# Tuning the uniaxial stress of Mg2GeSnO6 (R3) by strain along [1-100] under uniaxial stress

The question is at which strain along [1-100] under uniaxial stress the uniaxial stress of Mg2GeSnO6 (R3) reaches 3.71 GPa, within 0.40 GPa. We answer it with MACE-MPA-0 calculations in MACE 0.3.16. For this question, only the settings -1.6, -0.8, +0.8 and +1.6 % are open to us in the runs.

Run 1 is made at −0.8 %. Result: −1.90 GPa.

Known from physics: more stretching needs more tensile stress. With the current value too low, the search moves to +1.6 % and obtains 3.65 GPa.

With this, the target of 3.71 GPa is met within the tolerance, and the search stops.